# Tuning the mean nearest-neighbour distance of Cr (bcc) by pressure

The target is a mean nearest-neighbour distance of 2.393 Å for Cr (bcc), to within 0.001 Å. The setting varied is pressure, and each run uses LDA in Quantum ESPRESSO 7.5. Of all possible settings, only 0, 3, 6 and 9 GPa are covered by calculations.

The first run, at 0 GPa, gives 2.416 Å.

Given that pressure usually brings the atoms closer together, and that the present result is too high, the search continues with 6 GPa. The value there is 2.401 Å.

A straight line through the last two runs reaches the target at about 9.2 GPa. The nearest available setting is 9 GPa, which gives 2.394 Å.

The search is complete after three runs, since the result lies within the tolerance.